For a set of 12 crystals of four elements, the task is to find one with a formation energy of 0.34 eV/atom, within 0.08 eV/atom. Candidates are calculated one by one with PBEsol in VASP 6.6.1. The table below lists the volume per atom of every candidate, taken from earlier calculations.

| candidate | structure | volume per atom (Å³) |
|---|---|---|
| Sc2Ga2InN5 | C2/m | 10.82 |
| Ca2NiCuO6 | P4/mmm | 10.41 |
| YHfNO2 | Pmma | 13.34 |
| MnSnBiN | P3m1 | 21.21 |
| AlGaIn4Sb6 | Pm | 32.68 |
| ScV2IN2 | P-6m2 | 13.60 |
| Mn2AlAgO4 | I-42m | 12.69 |
| Bi4BrNO4 | C2/m | 17.88 |
| Y2GaBN4 | P3m1 | 13.47 |
| TiW2CN2 | Amm2 | 10.02 |
| GaNiIrBi | Pmn2_1 | 17.62 |
| ZrCuMoO6 | P4_2nm | 11.42 |

For crystals of four elements, earlier results show that a larger volume per atom mostly goes with a higher formation energy, and the choice of candidates followed this trend.

We start with Ca2NiCuO6, which gives a formation energy of -1.49 eV/atom.

Because this is too low, we move to a larger volume per atom and calculate MnSnBiN, whose volume per atom is 21.21 Å³. This gives 0.30 eV/atom.

The search stopped here, since this crystal gives the required value within the tolerance.